The question addressed is at which biaxial strain in the (10-10) plane the volume per atom of ZrMoN2 (P-6m2) reaches 10.961 Å³, within 0.020 Å³. This is answered by PBEsol calculations in VASP 6.6.1. For this question, results can be obtained at -2, -1, 0, +1 and +2 % only.

A first run was made at 0 %, giving 10.715 Å³. With the value so far being too low, the search is moved towards +1 %, because stretching a crystal usually gives it more volume. This run gives 10.835 Å³. A straight line through the last two runs reaches the target at about +2.0 %. The nearest available setting, +2 %, was run next and gave 10.959 Å³. The result lies within the tolerance of the target, and no further runs are made. In total, three runs were required.

All runs described above are listed below in the order in which they were carried out.

| strain (%) | volume per atom (Å³) |
|---|---|
| 0 | 10.715 |
| 1 | 10.835 |
| 2 | 10.959 |